Our task concerns WO2 (rutile). We look for the biaxial strain in the (001) plane at which its mean nearest-neighbour distance is 1.9638 Å, within 0.0020 Å. The calculations use PET-MAD-S 1.6 and run in UPET. Keep in mind that only a few settings are available. They are -0.8, 0, +0.8 and +1.6 %.

Let us start with +1.6 %. The result is 1.9926 Å. The current value is too high. Here the physics helps, since stretching a crystal usually moves its atoms apart. The next setting is therefore +0.8 %. It gives 1.9774 Å. A linear estimate from the last two runs points to about +0.08 %. We cannot use that exact value. The closest setting is 0 %, and it gives 1.9635 Å. That is what we wanted. The target of 1.9638 Å is reached within the tolerance, and the search ends after three runs.

The next table repeats each run from the steps above. The rows follow the order of the runs.

| strain (%) | mean nearest-neighbour distance (Å) |
|---|---|
| 1.6 | 1.9926 |
| 0.8 | 1.9774 |
| 0 | 1.9635 |